On the strain along the line at right angles to a shortest lattice vector under uniaxial stress required for a given film height in HfSnSe2S2 (single layer)

The question addressed here is what strain along the line at right angles to a shortest lattice vector under uniaxial stress gives HfSnSe2S2 (single layer) a film height of 3.08 Å, allowing a deviation of 0.01 Å. It is answered by calculations with PBEsol in SIESTA. Calculations are available only at -3, -1.5, 0, +1.5 and +3 %.

The first run, at 0 %, gives 3.10 Å. The value is too high. To establish which way to move, a further run is made at +3 %, with the result 3.06 Å.

According to a straight line through the last two values, the target should be met at roughly +1.5 %. The run at +1.5 %, the nearest setting available, gives 3.08 Å. This agrees with the target of 3.08 Å within the tolerance, and the search ends after three runs.